From a set of 11 crystals that contain carbon, a crystal with a maximum zone-centre phonon frequency without LO shift of 536.4 cm⁻¹ is sought, with a tolerance of 40.0 cm⁻¹. The maximum zone-centre phonon frequency without LO shift is computed for one candidate at a time using CHGNet 0.3.0 in the chgnet package.

The table below lists the previously calculated mean nearest-neighbour distance for each of the candidates.

| candidate | structure | mean nearest-neighbour distance (Å) |
|---|---|---|
| SiC | NiAs type | 2.0345 |
| BaCoCO2 | P4/mmm | 2.1376 |
| K4HfCO6 | Imm2 | 1.9662 |
| InC | P6_3/mmc | 2.2706 |
| Al4C3 | R-3m | 1.9676 |
| SiC | wurtzite | 1.8918 |
| Si7C | I-42m | 2.1111 |
| Si3C | R3m | 2.0110 |
| Si7C | R3 | 2.0796 |
| Ti2InC | P6_3/mmc | 2.3602 |
| K2PtC2 | P-3m1 | 2.1148 |

Previous calculations on crystals that contain carbon show a tendency for the maximum zone-centre phonon frequency without LO shift to be lower when the mean nearest-neighbour distance is larger. This tendency informs the choice of the next candidate.

InC is taken as the first candidate. The calculated maximum zone-centre phonon frequency without LO shift is 438.8 cm⁻¹. This is too low, so a crystal with a smaller mean nearest-neighbour distance is chosen next: BaCoCO2, with a mean nearest-neighbour distance of 2.1376 Å. It gives 402.6 cm⁻¹. Contrary to expectation, the result for BaCoCO2 is further from the target. The mean nearest-neighbour distance alone does not account for the behaviour, and the search continues. As the result is too low, a candidate with a smaller mean nearest-neighbour distance is taken next. For Si7C (R3) (2.0796 Å), the calculation gives 702.1 cm⁻¹. A straight line through the last two results places the target at a mean nearest-neighbour distance of about 2.1117 Å. Of the remaining candidates, Si7C (I-42m) comes closest, at 2.1111 Å, and gives 553.0 cm⁻¹. With this result the search is complete after four runs. The crystal matches 536.4 cm⁻¹ within the tolerance.